## Finding the pressure that gives NbW (Cmmm) a target change in volume per atom

For NbW (Cmmm), the pressure giving a change in volume per atom of −4.114 % within 0.200 % is sought through SCAN calculations in VASP 6.6.1. We considered exclusively the values 3, 6, 9 and 12 GPa.

The first run, at 6 GPa, gives −2.225 %. This is too high, and one run does not indicate the direction, so a second run at 3 GPa follows. It gives −1.147 %. From a straight line through the two latest results, the target lies near 11.3 GPa. We use 12 GPa, the closest setting, and obtain −4.209 %. This value is within the tolerance, and the search stops here after three runs.

Below, the runs appear in the order in which they were made.

| pressure (GPa) | change in volume (%) |
|---|---|
| 6 | −2.225 |
| 3 | −1.147 |
| 12 | −4.209 |